Which of 10 films that contain niobium has a surface energy of 0.69 J/m², within 0.05 J/m²? To answer this, CHGNet 0.3.0 calculations in the chgnet package were run for one candidate at a time. Values of mean nearest-neighbour distance for all candidates were available from earlier calculations and are tabulated below.

```json
[
  {"candidate": "NbWCN(010)", "crystal structure": "Cm", "film": "5.8 Å", "mean nearest-neighbour distance (Å)": 2.09},
  {"candidate": "NbAlRu2(110)", "crystal structure": "P4/mmm", "film": "4.3 Å", "mean nearest-neighbour distance (Å)": 2.54},
  {"candidate": "NbO(110)", "crystal structure": "Pm-3m", "film": "6.9 Å", "mean nearest-neighbour distance (Å)": 2.00},
  {"candidate": "TaNbO5(100)", "crystal structure": "Pmn2_1", "film": "3.9 Å", "mean nearest-neighbour distance (Å)": 1.87},
  {"candidate": "NbGaO4(001)", "crystal structure": "C2/m", "film": "12.6 Å", "mean nearest-neighbour distance (Å)": 1.91},
  {"candidate": "NbCrN(100)", "crystal structure": "P4/nmm", "film": "4.5 Å", "mean nearest-neighbour distance (Å)": 2.03},
  {"candidate": "NbMnP(010)", "crystal structure": "Pnma", "film": "7.2 Å", "mean nearest-neighbour distance (Å)": 2.34},
  {"candidate": "HfNbO4(001)", "crystal structure": "I4_1/a", "film": "10.4 Å", "mean nearest-neighbour distance (Å)": 2.00},
  {"candidate": "NbW2Mo(010)", "crystal structure": "Cmm2", "film": "6.7 Å", "mean nearest-neighbour distance (Å)": 2.73},
  {"candidate": "NbO2(100)", "crystal structure": "C2/m", "film": "6.2 Å", "mean nearest-neighbour distance (Å)": 1.94}
]
```

The search drew on earlier results for films that contain niobium, in which a larger mean nearest-neighbour distance mostly coincided with a higher surface energy.

1. First, NbGaO4(001) was calculated. Its surface energy came out as 0.38 J/m².
2. Since the value fell short of the target, NbWCN(010) was chosen for its larger mean nearest-neighbour distance of 2.09 Å. Its result was 1.70 J/m².
3. A linear estimate from the last two results placed the target near a mean nearest-neighbour distance of 1.95 Å. The closest candidate left was NbO2(100), at 1.94 Å, which gave 0.93 J/m².

The search, aimed at 0.69 J/m², stopped with no candidate left to try in the indicated range. The data collected and the rule guiding the search put the mean nearest-neighbour distance of the wanted crystal between 1.91 Å and 1.94 Å. The closest value obtained was 0.93 J/m², for NbO2(100).